Which biaxial strain in the (001) plane brings the density of HfSnS4 (Cmmm) to 5.15 g/cm³, within 0.01 g/cm³? PBE calculations in VASP 6.6.1 give the answer. The only available settings are -2, -1, 0, +1 and +2 %.

The first run, at 0 %, gives 5.04 g/cm³.

The current result is too low. This points to -1 %, because stretching a crystal usually lowers its density, and the run at -1 % gives 5.10 g/cm³.

Drawing a straight line through the last two results puts the target near -1.8 %. The closest available setting is -2 %, which gives 5.15 g/cm³.

With this result inside the tolerance, the search is complete.